Calculations with MACE-MPA-0 in MACE 0.3.16 are used to find the biaxial strain in the (0001) plane at which Li2PtOsO6 (R-3) attains a mean nearest-neighbour distance of 1.911 Å, to within 0.002 Å. Runs can be carried out at -3, -2, -1 and 0 %, and at no other setting.

The first run, at -1 %, gives 1.930 Å. Physical reasoning fixes the next step. The present value is too high, and stretching a crystal usually moves its atoms apart, so the search continues with -3 %, giving 1.910 Å. This is within the tolerance, and the search ends after two runs. The runs, interpolated, indicate that 1.911 Å is met exactly at about -2.90 %.